Among 10 crystals of three elements, the aim was to find one with a shear modulus of 18.5 GPa within 2.0 GPa. The shear modulus was calculated for one candidate at a time with GFN1-xTB in tblite. Earlier calculations had given the volume per atom of every candidate. These values are collected in the following table.

```
candidate  structure  volume per atom (Å³)
Ga5As4P        I-4m2                 23.70
Cu2ICl          R-3m                 20.52
NaAg3I4        P-43m                 36.93
Ti3SiS8         C2/m                 16.83
Ge5Sn4Pb         R3m                 29.28
Cu3AgBr4       Pm-3m                 21.36
In4AsP3         Amm2                 26.91
Al4AsP3        P-43m                 21.43
Si5SnC6           R3                 11.57
V5CN4           I4/m                  8.37
```

For crystals of three elements, previous results indicated that a larger volume per atom was mostly accompanied by a lower shear modulus. This trend was used to choose the next candidate. For Cu2ICl, the first crystal calculated, the result was 24.6 GPa. As the last result was too high, the search moved to a larger volume per atom and took Al4AsP3 (21.43 Å³), giving 35.8 GPa. For Al4AsP3, the value moved away from the target in spite of the rule of thumb. Other factors besides the volume per atom evidently played a role, and further candidates were calculated. As the last result was too high, the search moved to a larger volume per atom and took In4AsP3 (26.91 Å³), giving 22.1 GPa. The straight line through the previous two results reached the target at a volume per atom of about 28.35 Å³. Among those left, Ge5Sn4Pb was nearest, at 29.28 Å³, and its result was 18.9 GPa. With this result, the crystal that was looked for had been found.